# Selection of a crystal with a given minimum direct gap from crystals of four elements

Using VASP and PBEsol, the minimum direct gap is calculated for candidates from a set of 15 crystals of four elements, one at a time, until a value within 0.1 eV of 3.7 eV is found.

Each candidate is listed with its mean atomic mass, which does not need to be calculated.

```
candidate            mean atomic mass (u)
Zn2CdTeS2 (P3m1)                     72.5
Al3In2P4N (Cm)                       44.8
La2AlGaO6 (P4/mmm)                   47.1
CaTi2SnO6 (Pmm2)                     35.1
Cs4ZnAsP (R3m)                      100.4
RbNbWO6 (Imma)                       50.9
Na2MgSiO4 (C222_1)                   20.3
CsNaPb2Cl6 (P4/mmm)                  78.3
Zr2GaAuO6 (Pmm2)                     54.5
Si2Ge3SnN8 (Pm)                      36.1
ZrHfSi2Se8 (I-4m2)                   79.8
Hf2WMoO10 (Pm)                       56.9
MgHfTiO5 (Amm2)                      41.3
Sc4ZnCdSe8 (C2)                      70.7
CsNaH2O2 (Pm)                        31.7
```

Selection rule, valid for crystals of four elements: a higher mean atomic mass mostly indicates a smaller minimum direct gap, according to earlier results.

The first candidate is Al3In2P4N. Its minimum direct gap is 0.7 eV. To raise the result, Na2MgSiO4 is chosen, whose mean atomic mass is lower (20.3 u). Its value is 3.7 eV. The result agrees with the target of 3.7 eV within the tolerance. This crystal is therefore the one sought, found after two runs.